For H3SeC4 (P2_1/c), the biaxial strain in the (001) plane giving a volume per atom of 12.022 Å³, within 0.020 Å³, was sought. The runs used rVV10 in the unnamed plane-wave code. Runs were available for -1, 0, +1 and +2 %, and only for these.

The search began at +1 %, which gave 12.140 Å³. It is known that stretching a crystal usually gives it more volume. With the value too high, 0 % was chosen next and gave 12.022 Å³. This lay close enough to 12.022 Å³, and the search was ended after two runs.